Which of 16 crystals that contain arsenic has a minimum direct gap of 1.016 eV, within 0.060 eV? The minimum direct gap was calculated with SCAN in VASP 6.6.1, one candidate at a time. The crystal structures were relaxed beforehand with PBE, a different method from the one used for the values here.

The mean atomic mass of every candidate is already known and is listed below.

| candidate | mean atomic mass (u) |
|---|---|
| AlGa2As3 (Imm2) | 65 |
| AlInAs2 (P-4m2) | 73 |
| ScInAsN (P3m1) | 62 |
| AlGa2As3 (Cm) | 65 |
| Al2BAs3 (P3m1) | 48 |
| AlInAs2 (R3m) | 73 |
| Al2SbAs (R3m) | 63 |
| Al2Ga3Sb2As3 (I-4m2) | 73 |
| Al2Ga3As3P2 (R3m) | 55 |
| GaSb3As4 (R3m) | 92 |
| Al4AsP3 (Cm) | 34 |
| Ga7InAs3P5 (Cm) | 61 |
| Al4SbAs3 (P-43m) | 57 |
| GaInAsP (Pmm2) | 73 |
| AlGa2Sb2As (Imm2) | 81 |
| Al2InAs2P (Imm2) | 58 |

For crystals that contain arsenic, previous calculations suggest a simple rule: where the mean atomic mass is higher, the minimum direct gap is mostly smaller. The next candidate is picked accordingly. The search begins with Al2InAs2P, which gives 1.725 eV. The result lies above the target. We therefore moved to a higher mean atomic mass and tried AlInAs2 (P-4m2) (73 u), which gives 0.735 eV. Too low, so we looked for a lower mean atomic mass. The choice is AlGa2As3 (Imm2), whose mean atomic mass is 65 u, and the result is 0.946 eV. A straight-line estimate through the last two results lands at a mean atomic mass of about 62 u. Since ScInAsN, at 62 u, is closest among the rest, it was run next and gave 0.383 eV. Here ScInAsN moved the result away from the target, against expectation from the rule of thumb. The mean atomic mass alone does not settle it, and we go on. Since the value is too low, the next candidate should have a lower mean atomic mass. That is Ga7InAs3P5, at 61 u, and it yields 1.040 eV. So this is the crystal we were after, and no further candidates need checking.